## Target mean nearest-neighbour distance of Li2NbBiO6 (R3): search over biaxial strain in the (0001) plane

Runs with PBEsol in VASP 6.6.1 determine at which biaxial strain in the (0001) plane the mean nearest-neighbour distance of Li2NbBiO6 (R3) comes to 1.9629 Å, within 0.0010 Å. The available settings are limited to -1, 0, +1 and +2 %.

Starting at 0 % gives 1.9486 Å. The value so far is too low. Since stretching a crystal usually moves its atoms apart, the next run uses +2 %, which gives 1.9636 Å.

That is close enough to the target, so the search stops here. Exactly 1.9629 Å lies at about +1.91 %, by interpolation between runs.